**Pressure as a control on the mean nearest-neighbour distance of AlHgO2 (R-3m)**

We search for the pressure that brings the mean nearest-neighbour distance of AlHgO2 (R-3m) to 2.138 Å, with a tolerance of 0.002 Å. Each run uses PET-MAD-S 1.6 in UPET 0.3.1. Only the settings 0, 2, 4 and 8 GPa are available for runs.

The search begins at 8 GPa, with a result of 2.105 Å. It is known that pressure usually brings the atoms closer together. The value so far is too low, so the next run uses 2 GPa, with a result of 2.129 Å. A straight line through the last two points hits the target at about −0.2 GPa. At 0 GPa, the closest available, we obtain 2.138 Å. The result lies within the tolerance, and the target of 2.138 Å is met after three runs.